This entry searches 11 crystals of space group R3m for a volume per atom of 15.943 Å³, within 0.700 Å³. Each candidate is calculated in turn with PW91 in VASP 6.6.1. The table below gives the known mean atomic mass of every candidate.

\begin{tabular}{lr}
\hline
candidate & mean atomic mass (u) \\
\hline
GeTe & 100.1 \\
WMoC & 97.3 \\
Li2Ag & 40.6 \\
Li2Pd & 40.1 \\
Li2Au & 70.3 \\
Li2Cu & 25.8 \\
GeSe & 75.8 \\
Cd2SnPb2S5 & 91.8 \\
Al3In2Bi5 & 135.5 \\
Al3In2Sb5 & 91.9 \\
Si6SnPb & 61.8 \\
\hline
\end{tabular}

For crystals of space group R3m, the mean atomic mass and the volume per atom mostly rise together. Earlier results show this. The choice of the next candidate follows it.

1. The search starts with Li2Au. The result is 17.512 Å³.
2. The result is above the target. The next candidate should have a lower mean atomic mass. Li2Ag, at 40.6 u, gives 17.572 Å³.
3. The run for Li2Ag went the wrong way. The mean atomic mass evidently does not settle the outcome by itself. Since the result is above target, Li2Pd is chosen for its lower mean atomic mass of 40.1 u. It gives 15.793 Å³.

The search ends with this crystal, after three runs. Its result is within the tolerance.